The aim was to find, among 11 films with (010) faces that contain carbon, a crystal with a surface energy of 1.7 J/m² within 0.1 J/m². Calculations used SevenNet-l3i5 in SevenNet, one candidate after another. The table below lists the mean nearest-neighbour distance of each candidate from earlier calculations.

```
candidate       crystal structure    film  mean nearest-neighbour distance (Å)
Zr4CN(010)                   Cmmm   7.7 Å                                 2.25
TaNbC2(010)                  C2/m   4.7 Å                                 2.18
Ta3CN2(010)                  Amm2  13.7 Å                                 2.07
K4HfCS6(010)                 Imm2  11.3 Å                                 2.40
Si2CSO(010)                    Cc  12.3 Å                                 1.78
Zr2NbCN2(010)                Imm2   6.8 Å                                 2.20
MoSi2C3(010)                 Imm2   9.6 Å                                 1.87
Ca4TeCI2(010)                C2/m  10.4 Å                                 2.72
TaNb2C3(010)                 Immm   6.7 Å                                 2.19
Ti2WMoC4(010)                C2/m   4.6 Å                                 2.11
HfTiNb2C4(010)               C2/m   7.9 Å                                 2.15
```

Earlier results for films with (010) faces that contain carbon show that those with a larger mean nearest-neighbour distance mostly have a lower surface energy. We used this to guide the choice. For Ta3CN2(010), the first candidate, the surface energy is 2.5 J/m². To lower the result, we chose Zr2NbCN2(010), whose mean nearest-neighbour distance is larger (2.20 Å). This gives 1.4 J/m². A linear estimate places the target near a mean nearest-neighbour distance of 2.16 Å. The closest remaining candidate is HfTiNb2C4(010), with 2.15 Å, which gives 2.9 J/m². The result exceeds the target. TaNb2C3(010), with its larger mean nearest-neighbour distance of 2.19 Å, gives 1.7 J/m². This is the crystal that was sought.